# Target formation energy: candidates among crystals that contain vanadium

We search 10 crystals that contain vanadium for a formation energy of -1.47 eV/atom, allowing 0.08 eV/atom. The formation energy of each candidate is computed separately with PBEsol in the unnamed plane-wave code.

The table lists the volume per atom for each candidate, taken from earlier calculations.

```
candidate,structure,volume per atom (Å³)
V3Al2WC2,P3m1,12.057
Ti2VMoSi4,Pmm2,14.092
VNiCu,Imm2,11.359
TaVS5,Cmmm,31.061
Ta2VCN2,P3m1,10.141
CaVO3,cubic perovskite,10.587
V3Ga3N8,P-6,12.842
TiVW2O8,Cm,11.999
TaNbVC3,I4mm,10.370
Ti2VCN2,I4/mmm,9.139
```

Candidates are chosen using a trend seen in earlier results for crystals that contain vanadium. Those with a larger volume per atom mostly show a higher formation energy.

The first result, for TaVS5, is -0.41 eV/atom. The result exceeds the target. We move to a smaller volume per atom and take V3Ga3N8 (12.842 Å³), which yields -0.53 eV/atom. Since the value is above the target, we turn to Ta2VCN2, with a smaller volume per atom of 10.141 Å³. It returns -0.95 eV/atom. This is too high, so the next candidate has a smaller volume per atom: Ti2VCN2, with 9.139 Å³. It gives -1.44 eV/atom. The target is met by Ti2VCN2, at -1.44 eV/atom.